The question here is at which pressure the lattice parameter a of CS2 (rutile) reaches 5.16 Å, to within 0.10 Å. We answer it with HSE06+D3 calculations in VASP. We can run calculations at 0, 2, 4 and 6 GPa and at no other settings.

We start at 4 GPa, which gives 4.77 Å. The current value is too low. It is known that pressure usually shortens the lattice parameters, so 2 GPa is the sensible next step. The run at 2 GPa gives 4.95 Å. A straight line through the last two runs reaches the target at about -0.3 GPa. The nearest available setting is 0 GPa, which gives 5.44 Å. The search ends without a match. 0 GPa and 2 GPa are adjacent settings whose results bracket 5.16 Å, yet both fall outside the tolerance. 2 GPa comes closest, giving 4.95 Å. Interpolating linearly between them puts the target at roughly 1.1 GPa.